## Determination of the share of Pd replaced by Pt at which Pd2SiGe (Pmn2_1) attains a prescribed lattice parameter b

The task is to find the share of Pd replaced by Pt at which the lattice parameter b of Pd2SiGe (Pmn2_1) reaches 5.7893 Å, within 0.0050 Å. This is answered by calculations with PET-MAD-S 1.6 in UPET. Only the settings 0, 25, 50, 75 and 100 % are available for the runs.

A first run is made at 50 %. It gives 5.7435 Å. This is below the target. To learn which way to go, a second run is made at 25 %, which gives 5.7403 Å. The last step took the result further from the target, so the search turns to 75 %, on the other side. It gives 5.7920 Å. The result agrees with the target of 5.7893 Å within the tolerance, so the search is complete after three runs. Interpolated between the runs, the value 5.7893 Å itself lies at about 73.6 %.